### Which of the crystals of space group Cmmm has the wanted Fermi velocity

We look for a crystal among 11 crystals of space group Cmmm with a Fermi velocity of 4.4 ×10⁵ m/s. A result within 0.4 ×10⁵ m/s counts. Each candidate is calculated on its own with LDA in VASP 6.6.1.

We already have the volume per atom for each candidate from earlier calculations. Here they are.

```
candidate  volume per atom (Å³)
AlMo                       14.7
CoMo3                      13.8
Mn3Co                      10.2
In2AgAu                    20.1
CuRu                       12.5
Ag3Au                      16.2
TiTa                       16.5
FeCo                       10.5
CoRh                       12.2
Ni2CuRu                    11.1
AgAuSb2                    21.5
```

For crystals of space group Cmmm, earlier results show that the volume per atom and the Fermi velocity mostly rise together. So a larger volume per atom points to a higher Fermi velocity. I chose candidates with this in mind.

The first candidate is FeCo. Its Fermi velocity comes out as 3.1 ×10⁵ m/s. Since the result is too low, we look for a larger volume per atom. Ni2CuRu has 11.1 Å³. Its result is 2.4 ×10⁵ m/s. Ni2CuRu did not behave as expected. Its result is further from the target. This shows that volume per atom is not the only factor. We keep searching. Since the result is too low, we look for a larger volume per atom. CuRu has 12.5 Å³. Its result is 3.7 ×10⁵ m/s. The last two results give a linear estimate of about 13.3 Å³ for the volume per atom. Among those left, CoMo3 is nearest, at 13.8 Å³. It gives 4.4 ×10⁵ m/s. The value is close enough to 4.4 ×10⁵ m/s. This crystal is the answer.